# Which of the crystals of space group Cm has the formation energy we want

We're looking through 11 crystals of space group Cm for a formation energy of -0.35 eV/atom, with a tolerance of 0.05 eV/atom. The formation energy of each candidate is calculated with PBEsol in Quantum ESPRESSO as we go. For every candidate, we already know the mean atomic mass, listed here:

```
candidate     mean atomic mass (u)
YScB4N6                       21.8
Al4Ga4PN7                     32.2
YScGa4N6                      41.4
Ge2Sb2Te5                    114.1
AlGaS3                        38.6
AlGaO3                        28.9
HfVSiGe                       82.5
AlGaSe3                       66.7
ZnHg3S4                       99.4
Mg2PbTe2Se                    98.3
Ga2In5Ag3Au2                 119.3
```

We can lean on earlier results here. For crystals of space group Cm, a higher mean atomic mass mostly comes with a higher formation energy.

The search opens with Ge2Sb2Te5, with a formation energy of -0.06 eV/atom. The value is too high. A crystal with a lower mean atomic mass is taken next, Mg2PbTe2Se (98.3 u), and gives -0.67 eV/atom. A linear estimate from the last two results suggests a mean atomic mass of roughly 106.6 u. The nearest remaining candidate is ZnHg3S4, with 99.4 u, and it gives -0.32 eV/atom. So this is the crystal we were looking for.